This memo tracks a search: for CrF2 (P2_1/c), what thickness of a film with (010) faces brings the work function to 4.309 eV within 0.010 eV? Each run uses PBEsol in VASP 6.6.1. Keep in mind that the calculations can only be done at 4.6, 6.9, 9.3 and 11.6 Å.

We start at 9.3 Å and get 4.284 eV.

Since the result is too low and a single run gives no direction, we add a run at 6.9 Å, which gives 4.316 eV. That is inside the tolerance, so the search stops here after two runs.